The target is a maximum zone-centre phonon frequency without LO shift of 300 cm⁻¹ for Ca3PbO (Pm-3m), with a tolerance of 2 cm⁻¹. We vary the pressure and compute each setting with PET-OMAD-S in UPET. Runs are possible only at 0, 1, 2 and 3 GPa, and the search therefore stays within this set.

We start at 0 GPa and obtain 280 cm⁻¹. With the first setting at the edge of the range and its value too low, the search has only one direction to go. It proceeds to 2 GPa, which gives 296 cm⁻¹. The last step goes the right way but not far enough, so we continue to 3 GPa. It gives 308 cm⁻¹. The target of 300 cm⁻¹ lies between the results for the neighbouring settings 2 GPa and 3 GPa, but neither result falls within the tolerance. The closest is 2 GPa with 296 cm⁻¹. A straight line between the two results reaches the target at about 2.3 GPa.